Selecting a crystal with a set density from crystals of space group Pnma that contain silicon

Which of 10 crystals of space group Pnma that contain silicon has a density of 12.10 g/cm³, within 0.40 g/cm³? Candidates are calculated one at a time with r2SCAN in VASP. Known mean atomic mass for all candidates:

```
candidate  mean atomic mass (u)
HfRuSi                   102.55
Al2SiO5                   20.26
CoSi                      43.51
SrSi                      57.85
HfWSi                    130.14
IrSi                     110.15
RhSi                      65.50
HfPdSi                   104.33
Mg2SiO4                   20.10
TiPtSi                    90.34
```

The choice is guided by earlier results for crystals of space group Pnma that contain silicon: a higher mean atomic mass there mostly comes with a higher density.

Run 1: IrSi, giving 12.91 g/cm³. This is too high, so the next candidate has a lower mean atomic mass: HfRuSi, with 102.55 u. It gives 10.84 g/cm³. The linear estimate from the last two results is a mean atomic mass of about 107.18 u. The closest candidate left is HfPdSi, at 104.33 u, which gives 10.84 g/cm³. The search ended without a match. Based on the results so far and the search rule, the wanted crystal should have a mean atomic mass between 104.33 u and 110.15 u, but no untried candidate falls in that range. The closest result was that of IrSi, at 12.91 g/cm³.